# Matching a specified band gap among crystals of three elements

Target: band gap of 0.8 eV, tolerance 0.2 eV. Candidates: 14 crystals of three elements. Method: HSE06@PBE. Program: GPAW 26.7.0. Calculations are made one candidate at a time. Structures used in these calculations had been relaxed with PBE. Known values of mean atomic mass for all candidates:

| candidate | structure | mean atomic mass (u) |
|---|---|---|
| MgZn3O4 | I-42m | 35.6 |
| AlBN2 | P-4m2 | 16.5 |
| Ba2WO5 | Pnma | 67.3 |
| Zn3Te2Se | P3m1 | 88.4 |
| GeCO4 | F-43m | 24.8 |
| Cs3Tl2Cl5 | P4/mmm | 98.5 |
| K2PdC2 | P-3m1 | 41.7 |
| LiIO3 | P6_3 | 36.4 |
| Cd2SO4 | P2/c | 45.8 |
| SrWO4 | I4_1/amd | 55.9 |
| Cs4Sb3As3 | Cm | 112.2 |
| GaB5As6 | Cm | 47.8 |
| ZnSO4 | I-4 | 26.9 |
| AlB5N6 | R3 | 13.8 |

In earlier results for crystals of three elements, crystals with a higher mean atomic mass mostly had a smaller band gap, and this is used to direct the search. Run 1, GaB5As6: 1.1 eV. The value is too high. SrWO4, with its higher mean atomic mass of 55.9 u, is calculated next and yields 6.3 eV. The outcome for SrWO4 does not follow the rule of thumb, so mean atomic mass cannot be the only relevant quantity. The search continues with the remaining candidates. To lower the result, Cs3Tl2Cl5 is chosen, whose mean atomic mass is higher (98.5 u). Its value is 4.6 eV. Above target. Selecting a higher mean atomic mass: Cs4Sb3As3, mean atomic mass 112.2 u, result 0.8 eV. The value lies within the tolerance around the target of 0.8 eV, so this crystal is the one sought.